## Finding the pressure at which H2SeC4N (P2_1/c) reaches a chosen volume per atom

For H2SeC4N (P2_1/c), the question is what pressure gives a volume per atom of 11.25 Å³, within 0.05 Å³. Runs at different settings were calculated in the unnamed plane-wave code with r2SCAN+D3(BJ). Calculations can only be carried out at the following settings: 0, 0.5, 1 and 1.5 GPa.

At 0 GPa, the first calculation gives 12.28 Å³. The current result is too high. From physics it is known that pressure lowers the volume per atom. Following this, the next run used 1 GPa and gave 11.51 Å³.

The last two results suggest, using a straight line, that the target lies at about 1.34 GPa. The run at 1.5 GPa, the nearest available setting, gives 11.25 Å³. With this value inside the tolerance, the search is finished.